We want the pressure at which the density of Cr5Te8 (P-3m1) comes to 6.67 g/cm³, give or take 0.02 g/cm³, and we are finding it with PBE in VASP 6.6.1. Only 0, 0.5, 1 and 2 GPa are open to us as settings for the runs.

Starting from 0 GPa, we get 6.43 g/cm³.

So far the result is too low. Since pressure raises the density, we moved to 1 GPa next, and that gave 6.67 g/cm³. This meets the target of 6.67 g/cm³ within the tolerance, and the search is finished.